Determination of the biaxial strain in the (001) plane that gives Cs2AgSbBr6 (Fm-3m) a prescribed mean nearest-neighbour distance

The question considered here is at which biaxial strain in the (001) plane the mean nearest-neighbour distance of Cs2AgSbBr6 (Fm-3m) reaches 2.99 Å, to within 0.01 Å. It is answered by calculations with PET-OMat-S in UPET. Only the settings -3, -2, -1 and 0 % are accessible to calculation.

At -2 %, the starting point, the result is 3.02 Å.

At this stage the result is too high. It is known that stretching a crystal usually moves its atoms apart, and the search therefore moves to -3 %, where the value is 2.99 Å.

The result is thus close enough to the target, and the search is complete after two runs.